I go through 11 films with (100) faces that contain silicon one by one, calculating the work function with PBE in VASP 6.6.1, until one is within 0.030 eV of 3.936 eV. Earlier calculations give the following mean nearest-neighbour distance for the candidates:

```
candidate        crystal structure                    film  mean nearest-neighbour distance (Å)
YTiSi(100)                  P4/nmm                   6.1 Å                                 2.72
TiCo2MoSi2(100)             Pmn2_1                   5.4 Å                                 2.33
CoNi3Si3Sn(100)                  –  8 Å, Sn at the surface                                 2.31
Ti2Ni2SiGe(100)             Pmn2_1                   7.4 Å                                 2.39
LaPd2Si2(100)               I4/mmm                   8.6 Å                                 2.58
ZrCuSiAs(100)               P4/nmm                   7.3 Å                                 2.51
NiPtSi2(100)                Pmn2_1                   3.5 Å                                 2.25
NiIrSiGe(100)               Pmn2_1                   3.5 Å                                 2.32
CoNi2Si6(100)               I4/mmm                   7.6 Å                                 2.32
SmPtSi3(100)                  I4mm                   4.3 Å                                 2.58
LaPt2SiGe(100)              P4/nmm                   6.5 Å                                 2.60
```

In earlier results for films with (100) faces that contain silicon, mean nearest-neighbour distances and work functions mostly move in opposite directions, a larger mean nearest-neighbour distance with a smaller work function. That guides which candidate I try. I start with NiPtSi2(100): 4.576 eV. Since the value is too high, I pick ZrCuSiAs(100), whose mean nearest-neighbour distance is larger at 2.51 Å. Result: 4.516 eV. That is above the target. I move to a larger mean nearest-neighbour distance and take YTiSi(100) (2.72 Å), which gives 3.524 eV. Taking the last two results as a straight line, the target lies at a mean nearest-neighbour distance near 2.63 Å, so I calculate LaPt2SiGe(100) (2.60 Å) next: 3.961 eV. This is the crystal sought. Search finished after four runs.